Here the question is which of 12 crystals of space group P3m1 gives a longitudinal speed of sound of 8.230 km/s. A deviation of 0.200 km/s is allowed. The longitudinal speed of sound is calculated candidate by candidate, using PBEsol in the unnamed code.

No calculation is needed for the mean atomic mass. It is known for every candidate, as listed.

| candidate | mean atomic mass (u) |
|---|---|
| In6SbAs5 | 98.8 |
| TaNbSi2C4 | 47.3 |
| Ge3C | 57.5 |
| Hg6SeS5 | 120.2 |
| MgCdHgSe3 | 95.7 |
| LiCoIrSi | 71.5 |
| Zr2Ta2CN | 95.1 |
| Al3GaIn2P6 | 47.2 |
| Hf2TaC2N | 96.0 |
| Al2GaB3P6 | 28.5 |
| Ta3VN2 | 103.6 |
| Si11Sn | 35.6 |

Earlier results cover crystals of space group P3m1. In them, the longitudinal speed of sound is mostly lower where the mean atomic mass is higher. This helps decide which candidate to try.

The first candidate is Ge3C. Its longitudinal speed of sound comes out at 5.318 km/s.

The value falls short. So the search moves to a lower mean atomic mass. Next is Al2GaB3P6, with 28.5 u. It yields 8.264 km/s.

This is the crystal we were looking for.